The objective is to find, among 14 films with (001) faces, a crystal whose ionisation energy is 7.201 eV within 0.100 eV. Each candidate is calculated separately with LDA in VASP 6.6.1. The calculations were performed on structures that had been relaxed beforehand with PBEsol.

Values of the band gap from earlier calculations are available for all candidates and are tabulated below.

| candidate | crystal structure | film | band gap (eV) |
|---|---|---|---|
| ZrSiO4(001) | I4_1/a | 7.8 Å | 4.1 |
| TaInO4(001) | P2/c | 5.2 Å | 2.7 |
| HfO2(001) | rutile | 8.0 Å | 3.1 |
| ThS2(001) | Pnma | 8.6 Å | 2.8 |
| Si3Ge2(001) | C2/m | 10.6 Å, H-capped | 1.2 |
| LiGaO2(001) | I4_1/amd | 4.3 Å | 0.8 |
| Ca3Mo3Se4O8(001) | – | 8 Å, Se at the surface | 0.9 |
| CaMoO4(001) | – | 8 Å, O at the surface | 3.3 |
| AlPO4(001) | P2_1 | 13.4 Å | 4.5 |
| PbF2(001) | – | 8 Å, Pb at the surface | 4.3 |
| SnO2(001) | Pa-3 | 10.2 Å | 0.7 |
| TiO2(001) | I4_1/amd | 14.3 Å | 1.3 |
| Si(001) | diamond | 20.4 Å, H-capped | 0.7 |
| Al2O3(001) | C2/m | 10.9 Å | 2.7 |

Previous results for films with (001) faces suggest that a larger band gap is mostly accompanied by a higher ionisation energy. The next candidate is chosen on this basis.

For LiGaO2(001), the first candidate, the calculated ionisation energy is 6.082 eV. To raise the result, the next crystal has a larger band gap: TaInO4(001), at 2.7 eV. Its calculation gives 7.250 eV. The search is therefore complete, with this crystal as the result after two runs.